Calculations with LDA in CP2K 2026.2 were run to find the pressure that brought the volume per atom of Si4Ge3Sn4C5 (P3m1) to 15.65 Å³ within 0.08 Å³. No runs could be made outside the settings 0, 1.5, 3 and 6 GPa.

The starting point was 0 GPa. The result was 16.36 Å³.

It was known that pressure lowers the volume per atom. As the current value was too high, the search moved to 3 GPa, which gave 15.87 Å³.

The result moved toward the target without reaching it. The search continued to 6 GPa, which gave 15.46 Å³.

Between the neighbouring settings 3 GPa and 6 GPa the result crossed 15.65 Å³, but no available setting came within the tolerance. The best result was 15.46 Å³, from 6 GPa. A linear estimate placed the crossing near 4.6 GPa.